### Locating a target volume per atom within crystals that contain lead

Among 13 crystals that contain lead, a crystal with a volume per atom of 21.580 Å³ (tolerance 0.700 Å³) is sought. Each candidate is calculated separately with PBEsol in GPAW 26.7.0.

For guidance, the previously known mean atomic mass of each candidate is listed.

\begin{tabular}{lrr}
\hline
candidate & structure & mean atomic mass (u) \\
\hline
CdPb2SeS2 & P3m1 & 111.7 \\
CaPbO2 & P-6m2 & 69.8 \\
Cd2PbS3 & P-3m1 & 88.0 \\
HgPb5S6 & P-6m2 & 119.1 \\
Cs2GePbBr6 & P4/mmm & 102.5 \\
HgPbSe & P4/nmm & 162.3 \\
Ba3V4Pb3S16 & C2/m & 67.3 \\
Pb2TeSe & Imma & 155.2 \\
NbPb2BiO6 & P4/mmm & 81.2 \\
ZnPbAsP & P3m1 & 94.6 \\
SnPbTe2 & R-3m & 145.3 \\
InSiPb & P6\_3/mmc & 116.7 \\
Si11Pb & P3m1 & 43.0 \\
\hline
\end{tabular}

Among crystals that contain lead, a higher mean atomic mass has mostly gone with a larger volume per atom in earlier results. The next candidate is chosen on this basis.

Run 1, HgPbSe: 27.293 Å³. The value is too high. HgPb5S6, with its lower mean atomic mass of 119.1 u, is calculated next and yields 30.134 Å³. HgPb5S6 moves the result in the wrong direction. The rule based on mean atomic mass does not hold in this case, and the search is continued. Since the value exceeds the target, the search moves to a lower mean atomic mass. CaPbO2, at 69.8 u, gives 15.377 Å³. From a linear estimate, the target corresponds to a mean atomic mass near 90.5 u. Cd2PbS3, with 88.0 u, is the nearest remaining choice and gives 21.416 Å³. The result agrees with the target of 21.580 Å³ within the tolerance. This crystal is therefore the one sought, found after four runs.